The aim was to find, among 12 crystals of space group P-6m2 that contain germanium, a crystal whose density is 18.2 g/cm³ to within 0.5 g/cm³. Each candidate was calculated separately using AM05 in VASP.

Below, the candidates are listed with their mean atomic mass, known in advance.

```
candidate	mean atomic mass (u)
Mn2CoRhGe2	69
Mn2CoIrGe2	84
Ge2Sn	88
VPt4Ge	151
Pt4SiGe	147
SiGe2	58
TaPt4Ge	172
Ta4AlGeC2	106
Ge2Pb	117
NbCo6Si2Ge4	61
TiPd4Ge	91
Ge2PbC	91
```

For crystals of space group P-6m2 that contain germanium, previous results indicate that the mean atomic mass and the density tend to rise together: where the mean atomic mass is higher, the density is mostly higher as well. This informs the order of candidates.

The calculation for Ge2Sn, the first candidate, gives 5.4 g/cm³. That is too low, so the next candidate should have a higher mean atomic mass: VPt4Ge, at 151 u. It gave 17.0 g/cm³. Too low, so TaPt4Ge was next, as its mean atomic mass of 172 u is higher. The result was 18.4 g/cm³. This crystal is therefore the one that was sought.